**Finding the pressure at which W2MoS9 (Cmmm) reaches a target lattice parameter c**

For W2MoS9 (Cmmm), the pressure is varied until the lattice parameter c comes to 4.632 Å, within 0.002 Å. The calculations use PET-OMAD-S in UPET 0.3.1. No settings other than 0, 0.5, 1 and 2 GPa can be run.

A first calculation at 1 GPa yields 4.623 Å.

The result so far is too low, and pressure usually shortens the lattice parameters. This points to 0.5 GPa. Result: 4.631 Å.

That meets the target of 4.632 Å. Search complete.